Selecting among crystals of space group C2/m that contain oxygen by band gap

Out of 16 crystals of space group C2/m that contain oxygen, one with a band gap of 2.7 eV is wanted, within 0.1 eV. The band gap of each candidate is calculated separately, with mBJ in VASP 6.6.1. The structures used here come from an earlier relaxation with PBE.

The known mean atomic mass of all candidates is listed below.

| candidate | mean atomic mass (u) |
|---|---|
| LuAlO3 | 49.99 |
| ScAlO3 | 23.99 |
| Sc2O3 | 27.58 |
| SiGeSn2O8 | 38.84 |
| TaAlO4 | 45.32 |
| In2Si2O7 | 36.16 |
| HfTiO4 | 48.39 |
| ScGaO3 | 32.54 |
| Cd2As2O7 | 44.24 |
| Mg3ZnO4 | 25.29 |
| In2Ge2O7 | 44.26 |
| In2O3 | 55.53 |
| Bi4PIO4 | 105.78 |
| TaSbO5 | 54.67 |
| Sr4MgZnB4O12 | 30.70 |
| CdSnO3 | 55.82 |

Since earlier results for crystals of space group C2/m that contain oxygen mostly pair a higher mean atomic mass with a smaller band gap, the mean atomic mass of each candidate serves as a guide to its band gap. Starting with In2Si2O7, the calculated band gap is 4.8 eV. Since the value is too high, the next choice is CdSnO3, with a higher mean atomic mass of 55.82 u. The result is 2.1 eV. From the last two results, a straight line reaches the target at a mean atomic mass of roughly 51.45 u. The remaining candidate closest to this is LuAlO3, at 49.99 u, and it gives 4.8 eV. A linear estimate from the last two results places the target near a mean atomic mass of 54.52 u. The closest remaining candidate is TaSbO5 (54.67 u), which gives 2.9 eV. That is too high. A candidate with a higher mean atomic mass is needed, so In2O3 (55.53 u) comes next and gives 2.7 eV. That value is close enough to 2.7 eV, so this crystal is the one sought, found after five runs.